**Finding the share of Zn replaced by Cd that gives ZnSe (P6_222) a target volume per atom**

Calculations with Stillinger-Weber in LAMMPS 22 Jul 2025 are used to find the share of Zn replaced by Cd at which ZnSe (P6_222) has a volume per atom of 25.667 Å³, within 0.300 Å³. The workflow accepts 0, 33.3, 66.7, 83.3 and 100 % as settings and no others.

At 100 %, the first run yields 26.665 Å³. With the first run at an end of the range and its value too high, only one direction is left to explore. The workflow continues with 66.7 %: 24.955 Å³.

A straight line through the last two runs reaches the target at about 81 %. The nearest available setting is 83.3 %, which gives 25.826 Å³. The target of 25.667 Å³ is met within the tolerance after three runs.